Which of 10 point defects in crystals that contain molybdenum has a change in volume per atom of -2.217 %, within 0.100 %? We calculated the change in volume per atom with PBE+D3(BJ) in VASP, one candidate at a time.

Earlier calculations provide the distance to the site's neighbours for all candidates. The table lists them.

```
candidate  crystal structure                                                                defect  mean distance to neighbours (Å)
TiMoSe3S                P3m1                                            Sb-doped, cell of 24 atoms                             2.92
VMoTe2S2               P-6m2                                            In-doped, cell of 24 atoms                             2.60
W3MoSeS7                P3m1                                                              4.76% Sb                             2.76
TaMoSe4                P-6m2  V-doped, −0.75% biaxial strain in the (0001) plane, cell of 24 atoms                             2.49
MoSnS4                 P-6m2                                            Sb-doped, cell of 24 atoms                             2.59
TaMoTe2S2              P-6m2                                            Se-doped, cell of 24 atoms                             2.62
WMoSe2S2                P3m1  Cl-doped, +1.5% biaxial strain in the (0001) plane, cell of 24 atoms                             2.51
WMoSe3S               Pmn2_1                                                               16.7% P                             2.42
WMoSe4                 P-6m2  Bi-doped, +2.4% biaxial strain in the (0001) plane, cell of 24 atoms                             2.76
WMo3Se4S4                R3m                                            Sb-doped, cell of 24 atoms                             2.74
```

We guided the choice by a trend seen in earlier results for point defects in crystals that contain molybdenum. Those with a larger distance to the site's neighbours mostly show a larger change in volume per atom.

Bi-doped WMoSe4 was calculated first. It gives 0.320 %. The value is too high. The next candidate, Cl-doped WMoSe2S2, has a smaller distance to the site's neighbours of 2.51 Å and gives -0.133 %. The result exceeds the target. WMoSe3S with 16.7% P, with its smaller distance to the site's neighbours of 2.42 Å, gives -3.198 %. A linear estimate places the target near a distance to the site's neighbours of 2.45 Å. The closest remaining candidate is V-doped TaMoSe4, with 2.49 Å, which gives -0.555 %. The search ends here with no result. The distance to the site's neighbours sought lies between 2.42 Å and 2.49 Å, as follows from the computed values and the search rule. None of the uncomputed candidates falls in this window. The closest result remains that of WMoSe3S with 16.7% P, at -3.198 %, against a target of -2.217 %.